Density of Zr3TiS8 (Amm2) as a function of pressure

For Zr3TiS8 (Amm2), the pressure is varied until the density is within 0.01 g/cm³ of 4.00 g/cm³. The runs use optB88-vdW in SIESTA. No runs can be made at settings other than 0, 1.5, 3 and 4.5 GPa.

At 0 GPa, the first calculation gives 3.94 g/cm³. The value so far is too low. Since pressure raises the density, the next setting is 1.5 GPa, which gives 4.00 g/cm³. This is within the tolerance, and the search ends here.